### A search for a set surface energy across films with (10-10) faces

Goal: pick, from 11 films with (10-10) faces, a crystal with a surface energy of 1.2 J/m² within 0.1 J/m². The surface energy comes from PBEsol runs in VASP 6.6.1, one candidate at a time. The table below lists the mean nearest-neighbour distance of each candidate from earlier calculations.

```
candidate	crystal structure	film	mean nearest-neighbour distance (Å)
CsMgCl3(10-10)	P6_3/mmc	18.7 Å	2.70
SrMg2(10-10)	P6_3/mmc	5.6 Å	3.25
WB2(10-10)	P6_3/mmc	10.1 Å	1.90
MgScPtSi(10-10)	P6_3mc	7.5 Å	2.57
NiTe(10-10)	NiAs type	10.3 Å	2.57
Sc2Al3InN6(10-10)	P31m	4.9 Å	1.90
CuAuSb2(10-10)	P-3m1	3.7 Å	2.63
CoCuSn2(10-10)	P-3m1	3.4 Å	2.50
NiPd(10-10)	P-3m1	4.6 Å	2.44
CdSe(10-10)	wurtzite	14.9 Å	2.60
PtBi(10-10)	NiAs type	3.8 Å	2.77
```

Among films with (10-10) faces, those with a larger mean nearest-neighbour distance mostly have a lower surface energy, according to earlier results. We use this to choose the next candidate.

The first candidate is CdSe(10-10), with a surface energy of 0.3 J/m². That is too low, so the next candidate has a smaller mean nearest-neighbour distance: NiPd(10-10), at 2.44 Å. It gives 1.8 J/m². A straight line through the last two results puts the target at a mean nearest-neighbour distance of about 2.50 Å. The closest remaining candidate is CoCuSn2(10-10), at 2.50 Å, and it gives 1.2 J/m². CoCuSn2(10-10) returns 1.2 J/m² and meets the target, which closes the search after three runs.